Using r2SCAN in VASP, we determine the pressure at which Ni2SnBi (P-6m2) attains a volume per atom of 18.08 Å³, to within 0.09 Å³. We compute this quantity only at 0, 4, 8 and 16 GPa.

A first calculation at 8 GPa gives 17.01 Å³. Because pressure lowers the volume per atom and the present value is too low, we choose 4 GPa as the next setting. It gives 17.50 Å³. The straight line through the two most recent points crosses the target at roughly -0.7 GPa. Running at 0 GPa, as close as the settings allow, gives 18.08 Å³. This run satisfies the tolerance and completes the search.